## How I found the thickness of a film with (0001) faces for a chosen minimum direct gap in SiO2 (P3_121)

I wanted to find the thickness of a film with (0001) faces at which SiO2 (P3_121) has a minimum direct gap of 3.589 eV, give or take 0.009 eV, and used PBE in GPAW to get there. Runs are only possible at 5.5, 7.4, 9.2 and 11 Å, so I'll stick to those.

First I tried 9.2 Å. That gives 3.691 eV.
The value is above the target, and with a single point I can't tell the direction, so I tried 11 Å next, which gives 3.740 eV.
The change moved away from the target, so the next run was at 7.4 Å, in the other direction, which gives 3.593 eV.
This is close enough to 3.589 eV, so no further runs were needed.

The table below lists all of these runs in the order I ran them.

| thickness (Å) | minimum direct gap (eV) |
|---|---|
| 9.2 | 3.691 |
| 11 | 3.740 |
| 7.4 | 3.593 |